Question: which of 10 crystals that contain vanadium has a formation energy of −0.348 eV/atom, within 0.080 eV/atom? The formation energy is calculated for one candidate at a time with PBE in VASP 6.6.1.

The table below lists the mean nearest-neighbour distance of each candidate, taken from earlier calculations.

\begin{tabular}{lrr}
\hline
candidate & structure & mean nearest-neighbour distance (Å) \\
\hline
Ca3VSbO7 & I4mm & 2.064 \\
VCo2Ni2Mo & C2 & 2.518 \\
TaV2RuCN3 & P3m1 & 2.106 \\
V4AlS8 & F-43m & 2.292 \\
V6RuGe & Pm-3 & 2.434 \\
VO2 & I4\_1/amd & 1.925 \\
ZrV2N3 & I4/mmm & 2.028 \\
VSi & Amm2 & 2.531 \\
VCuS2 & P-3m1 & 2.465 \\
Ta3Nb2VN6 & Pm & 2.187 \\
\hline
\end{tabular}

Among crystals that contain vanadium, a larger mean nearest-neighbour distance has mostly gone with a higher formation energy in earlier results, and the search uses this as a guide.

Ta3Nb2VN6 was calculated first and gives −1.142 eV/atom. Next, V6RuGe, picked for its larger mean nearest-neighbour distance of 2.434 Å because the last value was too low. It returns −0.296 eV/atom. The crystal meets the requirement, so no further candidates are checked. Total: two runs.